# Adjusting the density of FeCoNi (P3m1) by varying the biaxial strain in the (0001) plane

The task is to find the biaxial strain in the (0001) plane at which FeCoNi (P3m1) has a density of 8.544 g/cm³, allowing a deviation of 0.008 g/cm³. To do so, we perform calculations with PBE in VASP. In the present case, a calculation can be run at 0, +0.5, +1 and +1.5 % only.

To begin with, we try 0 %, and the result is 8.600 g/cm³.

Our result is too high, and we use what is known to decide the next step. As stretching a crystal usually lowers its density, the appropriate setting is +1 %. With it we obtain 8.486 g/cm³.

The last two runs define a straight line, which crosses the target at approximately +0.49 %. At the nearest available setting, +0.5 %, we obtain 8.542 g/cm³.

This is within the tolerance of the target, so the search ends here after three runs.